Screening point defects in crystals that contain sulfur for a wanted change in volume per atom

Which of these 11 point defects in crystals that contain sulfur has a change in volume per atom of −0.519 %, give or take 0.050 %? We go through them one by one, computing the change in volume per atom with MACE-MPA-0+D3(BJ) in MACE 0.3.16.

To start with, this is the distance to the site's neighbours of each candidate from earlier calculations:

```
candidate   crystal structure                                                              defect  mean distance to neighbours (Å)
ZrHfTi2S8                P2/m                                                            12.5% As                             2.68
Ga4Te3S                    Cm                                          Zn-doped, cell of 32 atoms                             2.59
FeAg2SnS4                Fmm2                                          Bi-doped, cell of 32 atoms                             2.68
VAg3Se3S                  R3m                                           P-doped, cell of 32 atoms                             2.35
TaCuS3                   Pnma                                          Nb-doped, cell of 40 atoms                             2.56
Pt2Sn3S10                C2/m                                          Cl-doped, cell of 45 atoms                             2.74
In2SeS                   P3m1                                                              25% Bi                             2.96
ZrHf2SeS5                P3m1                                          As-doped, cell of 36 atoms                             2.64
HfS2                CdI2 type  Sb-doped, +3% biaxial strain in the (0001) plane, cell of 27 atoms                             2.67
HfSeS                    P3m1                                           P-doped, cell of 36 atoms                             2.51
GaIn3Se2S2               P3m1  Cd-doped, −3% biaxial strain in the (0001) plane, cell of 32 atoms                             2.65
```

For point defects in crystals that contain sulfur, earlier results show that the distance to the site's neighbours and the change in volume per atom mostly rise together, with a larger distance to the site's neighbours going along with a larger change in volume per atom, and that guides the search. First up is Cd-doped GaIn3Se2S2, which gives 0.316 %. The value lies above the target. A crystal with a smaller distance to the site's neighbours should help, so P-doped HfSeS (2.51 Å) is next, giving −0.486 %. So the search stops here, since this crystal is the one we were after, found after two runs.